Among 12 films that contain tantalum, we seek a surface energy of 3.478 J/m², within 0.090 J/m². Each trial is one LDA calculation in Quantum ESPRESSO 7.5.

From earlier calculations, the candidates have the following values of mean nearest-neighbour distance.

\begin{tabular}{lrrr}
\hline
candidate & crystal structure & film & mean nearest-neighbour distance (Å) \\
\hline
TiTaWMo(010) & Cmm2 & 4.5 Å & 2.534 \\
TaAs(100) & I4\_1md & 3.4 Å & 2.496 \\
TaRuO4(100) & Cmmm & 12.8 Å & 1.936 \\
LiTaO3(11-20) & R3c & 5.1 Å & 1.852 \\
TaNO(001) & P2\_1/c & 5.1 Å & 1.929 \\
TaMoN2(10-10) & P-3m1 & 9.9 Å & 2.117 \\
HfTaN2(11-20) & P-6m2 & 7.5 Å & 2.096 \\
TaAl2Ni(100) & I-4m2 & 3.8 Å & 2.490 \\
TaW3(110) & Fm-3m & 9.0 Å & 2.670 \\
LaTaO4(001) & P2\_1/c & 7.6 Å & 1.968 \\
Ta2NbN3(010) & Ima2 & 8.9 Å & 2.018 \\
Ta2Si(101) & I4/mcm & 9.7 Å & 2.548 \\
\hline
\end{tabular}

Earlier results for films that contain tantalum show that a larger mean nearest-neighbour distance mostly goes with a higher surface energy. This guides the choice.

The first candidate is LiTaO3(11-20), with a surface energy of 1.373 J/m². This is too low, so a crystal with a larger mean nearest-neighbour distance comes next: Ta2Si(101), with a mean nearest-neighbour distance of 2.548 Å. It gives 2.968 J/m². To bring the value up, we choose a larger mean nearest-neighbour distance. TaW3(110) has 2.670 Å and gives 3.526 J/m². This is the crystal sought, found after three runs.